# Finding the biaxial strain in the (100) plane that gives GaInAsP (Pm) a target density

At which biaxial strain in the (100) plane does the density of GaInAsP (Pm) reach 4.99 g/cm³, within 0.01 g/cm³? We answer this with PBEsol calculations in VASP. Only -1.2, 0, +1.2 and +2.4 % can be chosen as settings for a run.

We begin with 0 %, which gives 5.04 g/cm³. The current value is too high, and since stretching a crystal usually lowers its density, we choose +2.4 % for the next run. It yields 4.93 g/cm³. Fitting a straight line through the last two results gives about +1.1 %. The next run is at +1.2 %, as close as we can get, and it gives 4.99 g/cm³. This matches the target of 4.99 g/cm³ within the tolerance, so the search stops after three runs.